We want to find the pressure at which the change in volume per atom of ZrMn4Al8 (I4/mmm) comes to −1.38 %, to within 0.20 %, using PET-OMat-S calculations in UPET. The setup allows runs at 2, 4, 6 and 8 GPa only, and nothing in between.

The first run, at 8 GPa, gives −5.11 %.

The first run already used the setting at the end of the range, and its value came out too low. Only settings on one side remain, so the next run used 4 GPa, which gave −2.78 %.

The last two runs define a straight line that crosses the target at about 1.6 GPa. At 2 GPa, the closest setting we can use, the result is −1.48 %.

The value is within the tolerance, and we stopped the search at this point, after three runs in total.